The target is an effective hole mass of 1.410 mₑ for InTlB2O6 (R-3), within 0.009 mₑ. I varied the biaxial strain in the (11-20) plane and calculated each setting with LDA in CP2K. The runs are limited to -3, -2, -1 and 0 %.

Starting at -3 %, I got 1.236 mₑ. My first run sat at the very end of the available settings. Its value came out too low. So the search can only move in one direction. I ran -2 % next. The result is 1.287 mₑ. The linear estimate from the last two runs is about +0.4 %. I used 0 %, the closest setting, and got 1.414 mₑ. This one is within the tolerance. The search is finished.